This section searches 14 crystals of four elements for an elastic constant C11 of 295.5 GPa within 9.0 GPa, calculating one candidate at a time with MACE-MPA-0 in MACE.

The volume per atom of each candidate is known from earlier calculations and is listed in the following table.

```
candidate    structure  volume per atom (Å³)
Ti2Pt2SiGe         R3m                  17.5
ScGa3In2N6        P31m                  13.6
InB4Sb4As          R3m                  20.6
CoAg5Pd3Sn3       P3m1                  17.7
Al3Ga2InP6        P31m                  21.8
La2ZnMo3O10      I-4m2                  13.7
Nb3AlCuMo3          R3                  16.1
Zr2HfTaO8        I-42m                  11.4
CaZn2CdO4         P3m1                  14.9
CsRbICl           P4mm                  49.5
Mg2Zn2SnO5         R3m                  13.5
TiNi3Ru3Mo        P4mm                  13.2
TiCo3Ru3Mo       P-4m2                  13.1
CsLiNb2O6       P4/mmm                  13.6
```

Earlier results for crystals of four elements show that those with a larger volume per atom mostly have a lower elastic constant C11. This guides the choice of the next candidate.

1. Mg2Zn2SnO5 is calculated first and gives 87.8 GPa.
2. The result falls short of the target. The next candidate is therefore Zr2HfTaO8, whose volume per atom is smaller at 11.4 Å³. Its result is 374.9 GPa.
3. Too high a result calls for a larger volume per atom. The candidate TiNi3Ru3Mo, at 13.2 Å³, gives 303.2 GPa.

With this result the search among the crystals is complete, after three runs.